The minimum direct gap of LuAl3O6 (R3) is to be brought to 4.87 eV, within 0.01 eV, by varying the strain along [1-100] under uniaxial stress. Each run is a PBE calculation in VASP. The accessible settings are limited to -1.6, -0.8, 0, +0.8 and +1.6 %.

The first run, at 0 %, gives 4.99 eV. The value is above the target, but one run cannot show the direction. At -1.6 % the result is 5.11 eV.

A linear estimate from the last two runs gives about +1.60 %. The next run uses the nearest setting, +1.6 %, and gives 4.87 eV. The result is close enough to 4.87 eV, and the search is complete after three runs.